Selecting from crystals of space group Pm-3m by density

From a set of 12 crystals of space group Pm-3m, a crystal with a density of 6.3 g/cm³, within 0.2 g/cm³, is to be found. For this, PBE calculations in VASP are carried out on one candidate after another. The following table lists the candidates with their previously known mean atomic mass.

| candidate | mean atomic mass (u) |
|---|---|
| TaN | 97 |
| Ga3Mo3Cl | 76 |
| Ti3Ge2 | 58 |
| CsSc3Fe | 65 |
| NbC4 | 28 |
| Mo2Sn3 | 110 |
| Fe3N2 | 39 |
| Ge2F3 | 40 |
| Pb4TeSe3 | 149 |
| Nb4Ga | 88 |
| WSi3N | 56 |
| Zr4H | 73 |

In earlier results for crystals of space group Pm-3m, the densities and mean atomic masses mostly rise together: a higher mean atomic mass goes with a higher density. The search draws on this.

The first calculation concerns Ga3Mo3Cl. Its density comes out at 6.8 g/cm³. To bring the result down, a candidate with a lower mean atomic mass is needed. The next calculation is for Zr4H, with a mean atomic mass of 73 u, and gives 6.5 g/cm³. The result matches the target of 6.3 g/cm³ within the tolerance, so this crystal is the one sought, found after two runs.